Calculations with PBEsol in VASP determine at which pressure the minimum direct gap of YCl3 (P6_3/m) reaches 4.066 eV within 0.004 eV. Runs exist for 0, 1, 2 and 3 GPa and for no other setting.

At 0 GPa, the first run yields 3.987 eV. The first run used an extreme setting and gave a value below the target, so only settings on one side remain. The next is 2 GPa, which gives 4.056 eV. The step was in the right direction but too short. Going further, to 3 GPa, gives 4.067 eV. The target of 4.066 eV is thus met within tolerance, after three runs.